Search over biaxial strain in the (0001) plane for NbWSe2S2 (P3m1). Goal: mean nearest-neighbour distance = 2.492 Å within 0.001 Å. Runs: PBE+D3(BJ), GPAW. Runs are available only at 0, +1, +2 and +3 %.

Start at 0 %. Result: 2.477 Å. The result is too low, and stretching a crystal usually moves its atoms apart. That points to +1 %, which was run next and gives 2.484 Å. From a linear fit to the last two runs, target near +2.1 %. Closest setting +2 % gives 2.491 Å. This is within the tolerance around the target of 2.492 Å, so the search ends here after three runs.